A search over the biaxial strain in its plane for a wanted effective hole mass of CdPbO2 (single layer)

For CdPbO2 (single layer), the biaxial strain in its plane is to be found at which the effective hole mass comes to 0.582 mₑ ± 0.005 mₑ. Each setting is calculated with PBEsol in GPAW. The possible settings for a run are limited to -2, -1, 0, +1 and +2 %, so the answer has to be found among these values.

Starting at 0 %, the result is 0.574 mₑ. The result falls short of the target. With only one run the direction is unclear, so +1 % is tried as a second point and gives 0.554 mₑ. The last step went the wrong way, so the next run is at -2 %, on the other side. It gives 0.620 mₑ. The target lies between the results at -2 % and 0 %, so the next run is at -1 %, between the two. It gives 0.597 mₑ. The search ends without a match. Between -1 % and 0 % there is no further setting, and the target of 0.582 mₑ lies between their results. Neither is close enough. The nearer result belongs to 0 %, namely 0.574 mₑ. Interpolating linearly, the target would be reached at about -0.3 %.